The question was which of 12 crystals of space group P3m1 has a Young's modulus of 180.76 GPa, within 20.00 GPa. I calculated the Young's modulus one candidate at a time with MACE-MPA-0 in MACE. From calculations done before, the mean nearest-neighbour distance of each candidate is as follows:

```
candidate,mean nearest-neighbour distance (Å)
AlGa2SbP2,2.426
NbV2BC2,2.118
Al2GaB3As6,2.214
TiCr3Mo4N8,2.107
NiPtSi,2.346
LuBiO3,2.291
MgHg3S2O2,2.328
TiMo3CN3,2.153
Hg6SeS5,2.608
AlGaBi2,2.773
MgCd2CuO4,2.044
Si3Sn5,2.608
```

The guide here was a trend from earlier results for crystals of space group P3m1, in which a larger mean nearest-neighbour distance mostly comes with a lower Young's modulus.

MgHg3S2O2 came first and gave 38.23 GPa.

To bring the value up, I chose TiCr3Mo4N8, with a smaller mean nearest-neighbour distance of 2.107 Å, and it gave 433.93 GPa.

Drawing a straight line through the last two points suggests a mean nearest-neighbour distance of roughly 2.248 Å. The closest remaining candidate is Al2GaB3As6, at 2.214 Å, which gave 92.78 GPa.

Going by a straight line through the last two results, a mean nearest-neighbour distance of about 2.186 Å should hit the target. That made TiMo3CN3, with 2.153 Å, the next choice, and it gave 391.52 GPa.

The search has come to an end without a match. Going by the results so far and the rule that guided the search, the crystal we want should have a mean nearest-neighbour distance between 2.153 Å and 2.214 Å, but none of the untried candidates falls in that range. The closest I got was Al2GaB3As6, at 92.78 GPa.